Task: find, among 10 crystals of space group I422, a crystal whose shear modulus is 7.50 GPa (tolerance 1.00 GPa). Method: MACE-MPA-0, program: MACE, one candidate per run.

From earlier calculations, the volume per atom of every candidate is known. The values are:

| candidate | volume per atom (Å³) |
|---|---|
| MnFeGe4 | 15.036 |
| Zr4CoAg | 20.023 |
| AuRhBi4 | 25.457 |
| Zr4CoAu | 20.045 |
| Zr4CoCu | 18.828 |
| In4CuPd | 20.491 |
| Zr4CoHg | 20.541 |
| ZnAl4Ni | 15.002 |
| Na4MgAu | 29.050 |
| BaSrO4 | 15.630 |

The choice is guided by earlier results for crystals of space group I422: in these, a larger volume per atom mostly comes with a lower shear modulus.

For MnFeGe4, the first candidate, the calculated shear modulus is 47.85 GPa. Too high. Next is a crystal with a larger volume per atom, namely Na4MgAu (29.050 Å³), which gives 7.06 GPa. This crystal meets the target 7.50 GPa within the tolerance, so it is the one sought. The search ends after two runs.